At which biaxial strain in the (0001) plane does the mean nearest-neighbour distance of ZnAl3GaCdO8 (R3m) reach 1.950 Å, within 0.001 Å? We answer this with PBEsol calculations in the unnamed plane-wave code. We can run calculations at -1.5, -0.75, 0, +0.75 and +1.5 %, and at no other settings.

A first calculation at -0.75 % yields 1.937 Å.

So far the value is too low. Since stretching a crystal usually moves its atoms apart, the next run moves to the side that this points to, with +0.75 %, and gives 1.950 Å.

This is close enough to the target of 1.950 Å, within the tolerance, and the search ends after two runs.